Lattice parameter a of Al2SbAs (R3m) as a function of share of As replaced by P

Runs in MACE 0.3.16 with MACE-MPA-0 are used to find the share of As replaced by P at which the lattice parameter a of Al2SbAs (R3m) comes to 4.081 Å, to within 0.006 Å. The choice is restricted to 0, 25, 50, 75 and 100 %.

A first run is made at 50 %. It gives 4.141 Å. That is too high, and one run does not show which way to go. A second run at 0 % gives 4.201 Å. Drawing a straight line through the last two results puts the target near 100 %. At 100 %, the nearest available, the value is 4.084 Å. The result is within the tolerance. The search is complete after three runs.

All runs described above, in the order they were made:

```
share replaced (%),a (Å)
50,4.141
0,4.201
100,4.084
```